Choosing the biaxial strain in the (100) plane at which CsAuBr2Cl (Cm) attains a required band gap

For CsAuBr2Cl (Cm), which biaxial strain in the (100) plane gives a band gap of 0.35 eV, within 0.01 eV? We answer this with calculations in SIESTA, using PBEsol. A run may be requested at -1, 0, +1 and +2 %, but not at any other setting.

Starting at +1 %, we obtain 0.33 eV.

That is too low, and one run does not show which way to go, so a second run is made at +2 %. It gives 0.39 eV. No available setting meets the tolerance. The neighbouring settings +1 % and +2 % give results on either side of 0.35 eV, and the closest is +1 %, at 0.33 eV. Interpolating linearly between them, the target would be reached at roughly +1.3 %.